At which number of layers does PbI2 (P6_3mc) have an electron affinity of 3.678 eV, within 0.004 eV? To be answered by r2SCAN+D3(BJ) calculations in VASP. Runs are available only at 1, 2, 3 and 4 layers.

The first calculation, at 4 layers, gives 3.762 eV. Result of the first run is above the target. That run already sat at the limit of the range, so the search can only move one way. 2 layers gives 3.723 eV.

The last step helped but did not reach the target, so 1 layer is next. It gives 3.676 eV. Result 3.676 eV at 1 layer, within tolerance. Search ends.